The transverse strain of SiBr4 (P2_1/c) depends on the strain along [001] under uniaxial stress. The aim is a value of 0.21 %, within 0.04 %. The runs use PET-MAD-S 1.6+D3(BJ) in UPET. Calculations are available only at -1.5, -0.75, +0.75 and +1.5 %.

A first calculation at -1.5 % yields 0.41 %. A result that is too high calls for a change of setting. The change is chosen because a crystal that is stretched in one direction usually shrinks across it. +0.75 % is taken next. It yields -0.19 %. A straight line through the last two runs reaches the target at about -0.75 %. The nearest available setting is -0.75 %. It gives 0.20 %. The target of 0.21 % is reached within the tolerance. The search ends after three runs.